Target: a longitudinal speed of sound of 3.542 km/s within 0.100 km/s, among 13 crystals of three elements. Each candidate was calculated individually with MACE-MPA-0 using MACE 0.3.16. For each candidate, the mean nearest-neighbour distance is available from earlier calculations and is given in the following table.

| candidate | structure | mean nearest-neighbour distance (Å) |
|---|---|---|
| AlGa4As5 | Cm | 2.4794 |
| AlIn5N6 | P31m | 2.0657 |
| ScTaO4 | P2_1 | 2.0344 |
| Al3InO6 | R3 | 1.9084 |
| GaAl3As4 | P3m1 | 2.4810 |
| CeZr3O8 | Pm-3m | 2.2555 |
| CuPd2Sn | Pmm2 | 2.7481 |
| Ru8Si7Ge | Cm | 2.4610 |
| Al3BiO6 | R3 | 1.9396 |
| Ni2CuSn | Ama2 | 2.5554 |
| Lu3AlO6 | Cm | 2.0102 |
| W3MoC4 | Imm2 | 2.1881 |
| Mg4Ta2Se9 | P-3c1 | 2.5998 |

Among crystals of three elements, a larger mean nearest-neighbour distance has mostly gone with a lower longitudinal speed of sound in earlier results, and the selection was made accordingly. The first candidate is ScTaO4, with a longitudinal speed of sound of 6.766 km/s. To lower the result, a candidate with a larger mean nearest-neighbour distance was selected: Mg4Ta2Se9, with 2.5998 Å. It gives 3.599 km/s. The result matches the target of 3.542 km/s within the tolerance, so this is the crystal sought.